Which strain along [1-100] under uniaxial stress brings the density of YSc2N3 (P-3m1) to 4.83 g/cm³, within 0.01 g/cm³, can be answered with PBE calculations in VASP, and that is what was done here. The calculations can only be done at -1.6, -0.8, 0, +0.8 and +1.6 %, not at values in between.

At 0 %, the first result is 4.86 g/cm³.

At this point the result is too high. We know that stretching a crystal usually lowers its density, so the search moves to +1.6 %, and that run gives 4.81 g/cm³.

From a straight line through the last two runs, the target should be met at around +0.96 %. The closest setting is +0.8 %, and it gives 4.83 g/cm³.

That meets the target within the tolerance, so we can stop here.